## Searching among crystals that contain nitrogen for a target minimum direct gap

Goal: find which of 11 crystals that contain nitrogen has a minimum direct gap of 4.566 eV, within 0.100 eV. We calculate the minimum direct gap one candidate at a time with HSE06@PBE in GPAW. Structures come from an earlier relaxation with PBEsol.

The mean atomic mass of each candidate is already known:

\begin{tabular}{lrr}
\hline
candidate & structure & mean atomic mass (u) \\
\hline
Sn3N4 & Fd-3m & 59 \\
Y2AsN & P3m1 & 67 \\
AlGaB2N4 & Amm2 & 22 \\
KCNO & Pbcm & 20 \\
AlGa5In2N8 & Cm & 45 \\
MgGe2PbN4 & Cm & 54 \\
Sr2BN2Cl & R-3m & 42 \\
SrTaNO2 & Pmm2 & 63 \\
YAlInN3 & Imm2 & 45 \\
Y3GaN4 & Cmmm & 49 \\
NaGeNO & Pca2\_1 & 31 \\
\hline
\end{tabular}

Earlier work on crystals that contain nitrogen suggests a rule of thumb: where the mean atomic mass is higher, the minimum direct gap is mostly smaller. We follow it here.

Starting with MgGe2PbN4: 2.436 eV. Too low, so we chose NaGeNO, with a lower mean atomic mass of 31 u. It gives 4.372 eV. That falls short. Trying a lower mean atomic mass with AlGaB2N4 (22 u) gives 4.556 eV. That settles it: this is the crystal we were looking for.